Target: a density of 6.89 g/cm³ for In4SeSO4 (P-6m2), within 0.01 g/cm³. The setting varied is biaxial strain in the (0001) plane, and the density is calculated with r2SCAN using VASP 6.6.1. Only the following settings can be checked: -1, -0.5, 0, +0.5 and +1 %.

First, at 0 %: 6.86 g/cm³.
At this stage the value is too low. Given that stretching a crystal usually lowers its density, −0.5 % is the setting to try. It returns 6.89 g/cm³.
That is within tolerance of the target, so the search stops here.